Target: a band gap of 1.21 eV ± 0.02 eV for ZnCdSi2O6 (Cm). The setting varied is biaxial strain in the (010) plane, and each run is a PBE+D3 calculation in SIESTA. Structures were taken as relaxed with PBEsol prior to the calculations reported here. The available settings are limited to -1.5, -0.75, 0, +0.75 and +1.5 %.

Run 1 is at 0 % and gives 1.41 eV. Too high so far. To establish the direction, a second point is taken at +1.5 %, which yields 1.17 eV. The target falls between 0 % and +1.5 %. A run at +0.75 %, within that range, returns 1.29 eV. The search ends without a match. The target of 1.21 eV lies between the results for +0.75 % and +1.5 %, which are neighbours among the available settings, yet both are outside the tolerance. +1.5 % comes closest with 1.17 eV. Interpolating linearly gives roughly +1.25 %.